Searching over the strain along [100] under uniaxial stress to reach a target uniaxial stress for V2PtP2Br2 (C2/m)

The task was to find the strain along [100] under uniaxial stress that brought the uniaxial stress of V2PtP2Br2 (C2/m) to 0.659 GPa, within 0.100 GPa. Each run was a SevenNet-l3i5 calculation done in SevenNet 0.13.0. We restricted ourselves to -2, -1, +1 and +2 %, because no calculations could be carried out at any other setting.

The first run, at -1 %, gave -0.695 GPa. We were too low at this stage. Since more stretching needs more tensile stress, we moved to +1 %, on the side that should correct this. That run gave 0.715 GPa. That was close enough, and the search ended here.